We search for the biaxial strain in the (0001) plane that brings the mean nearest-neighbour distance of CdS (wurtzite) to 2.576 Å within 0.001 Å, using PBE in Quantum ESPRESSO. The setup permits calculations at 0, +0.5, +1 and +1.5 % and at no other settings.

We start at 0 % and obtain 2.564 Å. The current result is too low, and stretching a crystal usually moves its atoms apart. The search therefore tries +0.5 % next and obtains 2.569 Å. The straight line through the two latest runs hits the target at about +1.20 %. We take +1 %, the nearest setting, and obtain 2.575 Å. This is close enough to 2.576 Å to meet the tolerance, so no further runs follow.

The runs described above appear below in chronological order.

```
strain (%),mean nearest-neighbour distance (Å)
0,2.564
0.5,2.569
1,2.575
```